### Choosing the biaxial strain in the (111) plane that gives CaTe (rock salt) a wanted phonon-limited electron mobility at 300 K in the strained plane

Using PBEsol in Quantum ESPRESSO, we look for the biaxial strain in the (111) plane that brings the phonon-limited electron mobility at 300 K in the strained plane of CaTe (rock salt) to 108.47 cm²/(V s), within 1.00 cm²/(V s). For the mobility, the bands were fitted to HSE06 in VASP, and the electron–phonon couplings come from a GGA in Quantum ESPRESSO. We're limited here, because the only settings available for a run are -3, -2, -1 and 0 %.

We start at 0 %, which gives 93.87 cm²/(V s).
An extreme setting was tried first, and its value is too low. The search therefore moves to the remaining side, starting with -1 %, which yields 100.15 cm²/(V s).
The linear estimate from the last two runs is about -2.3 %. We take -2 %, as close as we can get, which gives 106.59 cm²/(V s).
Right direction, not enough distance, so we push on to -3 %, which gives 111.34 cm²/(V s).
The target of 108.47 cm²/(V s) lies between the results for the neighbouring settings -3 % and -2 %, and since there is nothing available between them and neither result is within the tolerance, no setting meets the target. The closest is -2 %, with 106.59 cm²/(V s). A straight line between the two would hit the target at about -2.4 %.